Target: a longitudinal speed of sound of 5.04 km/s ± 0.10 km/s, among 12 crystals of space group P6_3/mmc. Each longitudinal speed of sound is calculated individually with PBEsol in the unnamed plane-wave code. For each candidate, the volume per atom is already known from previous calculations:

| candidate | volume per atom (Å³) |
|---|---|
| Ni3Pd | 11.547 |
| Nb3AlC2 | 13.204 |
| GaInS3 | 20.922 |
| SrPdP | 21.431 |
| Zr2AlC | 17.006 |
| Nb2SbC | 15.518 |
| Hf2SN2 | 13.928 |
| Rb3W2Cl9 | 26.798 |
| HfTiSi | 16.228 |
| Cu3Sn | 13.833 |
| Ta3SiC2 | 12.623 |
| NbNi3 | 11.895 |

For crystals of space group P6_3/mmc, earlier results link a larger volume per atom to a lower longitudinal speed of sound in most cases. This trend guides which candidate is tried next.

Starting with NbNi3, we obtain a longitudinal speed of sound of 6.29 km/s.

The result is above the target. We move to a larger volume per atom and try HfTiSi (16.228 Å³), which gives 5.48 km/s.

A straight line through the last two results puts the target at a volume per atom of about 18.582 Å³. Of the remaining candidates, Zr2AlC comes nearest (17.006 Å³) and gives 6.95 km/s.

Contrary to the rule of thumb, Zr2AlC moved the result away from the target. The volume per atom alone does not decide. Since the value is too high, we choose SrPdP, whose volume per atom is larger at 21.431 Å³. The result is 4.72 km/s.

A linear estimate from the last two results points to a volume per atom near 20.796 Å³. The closest remaining candidate is GaInS3, at 20.922 Å³, with a result of 5.11 km/s.

The search therefore ends here, with this crystal as the one sought.